### The band gap of crystals that contain oxygen and a search for a target value

Using PBE in VASP, I calculate the band gap of one candidate at a time until one of 10 crystals that contain oxygen reaches 1.21 eV, within 0.10 eV.

The table below gives the mean atomic mass of each candidate, which is known in advance.

```
candidate           mean atomic mass (u)
HfSiO4 (R3m)                        45.1
SnO3 (Pm-3n)                        41.7
SnO (P6/mmm)                        67.4
ZnBe2Te2O (P6/mmm)                  59.1
NaAl2O3 (P6/mmm)                    20.8
Zn2SnO (P-6m2)                      66.4
GeSn2O3 (P2_1/m)                    59.7
ZnCd3SO (P4/mmm)                    75.1
Al2O3 (P1)                          20.4
MgO (Pmmm)                          20.2
```

For crystals that contain oxygen, earlier results suggest that the band gap is mostly smaller where the mean atomic mass is higher. I let this guide the search.

For SnO3, the first crystal I calculate, the result is 0.00 eV. To bring the value up, I go to a crystal with a lower mean atomic mass: NaAl2O3 (20.8 u). It gives 0.00 eV. The value falls short of the target, so I move to MgO, whose mean atomic mass of 20.2 u is lower. The calculation gives 1.25 eV. That matches the target of 1.21 eV, and I stop after three runs.